### A target effective electron mass sought within crystals of four elements

Which of 10 crystals of four elements has an effective electron mass of 0.17 mₑ, to within 0.02 mₑ? Candidates are calculated one after another with r2SCAN in the unnamed code. The calculations start from structures that had already been relaxed at the PBEsol level. For each candidate, the minimum direct gap is available from earlier work and appears in the table below.

\begin{tabular}{lr}
\hline
candidate & minimum direct gap (eV) \\
\hline
ZrSiSn2O8 (P3m1) & 3.6 \\
Na4AgBr2F3 (Immm) & 2.2 \\
ZnCd2HgSe4 (Cm) & 0.3 \\
TiSiSn2O8 (P3m1) & 3.7 \\
In2SiGeO7 (Cm) & 3.2 \\
AlGaInN3 (P3m1) & 1.2 \\
Al2GaInSe6 (Cm) & 1.1 \\
Na6WSiO8 (P2) & 3.4 \\
SrSc2HfO6 (R32) & 3.5 \\
HfSiSn2O8 (P3m1) & 3.5 \\
\hline
\end{tabular}

The search is guided by earlier results for crystals of four elements: in these, a larger minimum direct gap is mostly accompanied by a larger effective electron mass.

The initial calculation, for ZrSiSn2O8, returns 0.77 mₑ. Too high, so In2SiGeO7 is tried next, with a smaller minimum direct gap of 3.2 eV. Its result is 0.32 mₑ. With the value too high, Na4AgBr2F3 is chosen next for its smaller minimum direct gap of 2.2 eV. The calculation returns 0.57 mₑ. Contrary to expectation, Na4AgBr2F3 gives a value further from the target. The minimum direct gap is evidently not the only factor, and the search proceeds. With the value too high, AlGaInN3 is chosen next for its smaller minimum direct gap of 1.2 eV. The calculation returns 0.16 mₑ. The result is within the tolerance, and the search ends with this crystal.